## A search among crystals of two elements for a chosen Debye temperature

Which of 12 crystals of two elements has a Debye temperature of 320 K, within 10 K? To find out, I calculated the Debye temperature of the candidates one at a time with EAM in LAMMPS.

For each candidate, the mean nearest-neighbour distance has been calculated previously and is given in the following table.

```
candidate         mean nearest-neighbour distance (Å)
Ni5Cu (Cm)                                     2.4829
ZrPt8 (I4/mmm)                                 2.7620
Ti3Co4 (I4/mmm)                                2.5324
Fe4Ni (Fmmm)                                   2.4372
Au3Pd (P-6m2)                                  2.8293
W6Mo (R-3)                                     2.7353
TaW7 (Pm-3)                                    2.6265
AlNi (CsCl type)                               2.4526
TiMo7 (Cmmm)                                   2.7194
ZrAg (R-3m)                                    3.0668
AlMo3 (Immm)                                   2.7213
TaW3 (R-3m)                                    2.7630
```

In earlier results for crystals of two elements, the mean nearest-neighbour distances and Debye temperatures mostly move in opposite directions, a larger mean nearest-neighbour distance going with a lower Debye temperature. I used this when choosing among the candidates.

The first candidate was TiMo7, for which the Debye temperature came out as 447 K.

That is too high, so I took a crystal with a larger mean nearest-neighbour distance next: Au3Pd, with a mean nearest-neighbour distance of 2.8293 Å. It gave 180 K.

A straight line through the last two results puts the target at a mean nearest-neighbour distance of about 2.7717 Å. Of the candidates left, TaW3 comes nearest, at 2.7630 Å, and it gave 348 K.

I regret that the search ended without finding a crystal that meets the requirement. By the rule that guided it and by the results obtained, the mean nearest-neighbour distance of the wanted crystal should fall between 2.7630 Å and 2.8293 Å. No untried candidate lies in that interval. Of all the crystals computed, TaW3 came closest, with 348 K.